Finding which of the 13 crystals of two elements has a density of 8.55 g/cm³, within 0.30 g/cm³, meant calculating the candidates one after the other, which I did with HSE03 in the unnamed code. The table below lists the mean atomic mass of each candidate, which was already known.

```
candidate  structure  mean atomic mass (u)
AlAg       CsCl type                  67.4
NbAs          I4_1md                  83.9
Ti4W5          P-3m1                 123.4
AuSn4           Ccce                 134.4
Al2Ir          P-62m                  82.1
WN           WC type                  98.9
CoSi2       fluorite                  38.4
Al2Pd          P-62m                  53.5
AuSi4           Ccce                  61.9
NbMo3           Immm                  95.2
AuGe4           Ccce                  97.5
In3Ag5          Amm2                 110.5
ZnSe       rock salt                  72.2
```

Among crystals of two elements, a higher mean atomic mass has mostly gone with a higher density in earlier results, which helped decide which candidate to try.

I started with In3Ag5, whose density came out at 9.34 g/cm³.

To bring the value down, the next candidate needed a lower mean atomic mass, so I took WN (98.9 u), which gave 16.34 g/cm³.

The rule of thumb failed for WN, whose result lay further from the target, so the mean atomic mass alone does not settle it. The search continued from that point. Being too high, the result pointed to a crystal with a lower mean atomic mass. That was Al2Pd, at 53.5 u, with a result of 5.88 g/cm³.

The last two results, joined by a straight line, point to a mean atomic mass of about 65.1 u. Among the remaining crystals AlAg is closest, with 67.4 u, and it gave 6.63 g/cm³.

A straight line through the last two results puts the target at a mean atomic mass of about 103.0 u. Of the crystals left, AuGe4 comes nearest, at 97.5 u, and it gave 8.50 g/cm³.

That makes this crystal the one being looked for, and the search stops here.